Calculations with PBE+D3(BJ) in VASP 6.6.1 determine at which strain along [1-100] under uniaxial stress the minimum direct gap of Ga4TeSe3 (P3m1) reaches 0.31 eV, to within 0.01 eV. The accessible settings are limited to -1.5, -0.75, 0, +0.75 and +1.5 %.

The search starts at 0 %, which gives 0.43 eV. Above the target, and with one run the way to go is unclear. The run at -1.5 % gives 0.54 eV. A straight line through the two latest results meets the target near +1.64 %, so the next run uses +1.5 % and gives 0.31 eV. The target is reached at +1.5 % with 0.31 eV, after three runs in total.